The question here is at which biaxial strain in the (10-10) plane the volume per atom of CdCO3 (R-3c) reaches 11.55 Å³, to within 0.02 Å³. We answer it with PBE calculations in the unnamed code. Keep in mind that the search is limited to the settings -3.6, -2.4, -1.2 and 0 %, because runs can only be carried out at these.

We begin at 0 % and obtain 12.00 Å³.

The result so far is too high. Since stretching a crystal usually gives it more volume, the next setting should lie on the side that corrects this, so we ran -1.2 %, which gave 11.85 Å³.

Assuming the result changes linearly through the last two runs, the target lies at about -3.6 %. Using the nearest possible setting, -3.6 %, we obtain 11.55 Å³.

That is close enough to the target of 11.55 Å³, and no further runs were needed. In total the search took three runs.